## Determination of the biaxial strain in the (001) plane at which MgCd2HgS4 (I-42m) attains a target in-plane stress

The question addressed was at which biaxial strain in the (001) plane the in-plane stress of MgCd2HgS4 (I-42m) attains 0.419 GPa, within 0.050 GPa. It was answered by PBEsol calculations performed with the unnamed code. Calculations can be performed only at the following settings: -1, -0.5, +0.5 and +1 %.

A first calculation was made at -1 %, yielding -0.482 GPa.

A value that is too low has been obtained up to this point. Since more stretching needs more tensile stress, the setting -0.5 % is selected next, and the result is -0.238 GPa.

According to a straight line through the last two runs, the target lies at about +0.85 %. The closest setting available, +1 %, gave 0.454 GPa.

The target of 0.419 GPa is thus met within the tolerance, and the search is ended after three runs.

In the table below, each run described above is given in the order of execution.

```
strain (%)  in-plane stress (GPa)
-1                         -0.482
-0.5                       -0.238
1                           0.454
```